Here is how I searched 12 crystals of three elements for an effective electron mass of 0.592 mₑ, within 0.040 mₑ. The runs used LDA in GPAW 26.7.0, one candidate at a time. I didn't relax the structures with the method used here. They had been relaxed with r2SCAN beforehand. Here is the minimum direct gap of each candidate from earlier calculations.

| candidate | structure | minimum direct gap (eV) |
|---|---|---|
| AlBP2 | P3m1 | 0.893 |
| AlGa3O6 | R3 | 3.542 |
| CsClO3 | R3m | 5.215 |
| Ga3AsP2 | Imm2 | 1.181 |
| SiGe3O8 | P2/m | 2.056 |
| K3InF6 | Fm-3m | 5.190 |
| HfSi5C6 | P3m1 | 1.233 |
| Ba2CdO3 | Pnma | 1.921 |
| Li2IBr | P4/mmm | 4.152 |
| Al3SbAs2 | I-4m2 | 1.044 |
| AlGa2As3 | Cm | 0.627 |
| Al2InSb3 | Imm2 | 0.587 |

The choice follows a trend seen for crystals of three elements: where the minimum direct gap is larger, the effective electron mass is mostly larger too.

The first candidate was AlGa2As3. Its effective electron mass came out at 0.043 mₑ. The value was too low, so the next candidate needed a larger minimum direct gap. AlGa3O6 has 3.542 eV. Its result was 0.277 mₑ. That is too low, so I picked a crystal with a larger minimum direct gap: K3InF6, at 5.190 eV. It gave 0.566 mₑ. That matches 0.592 mₑ within the tolerance. This is the one. It took three runs.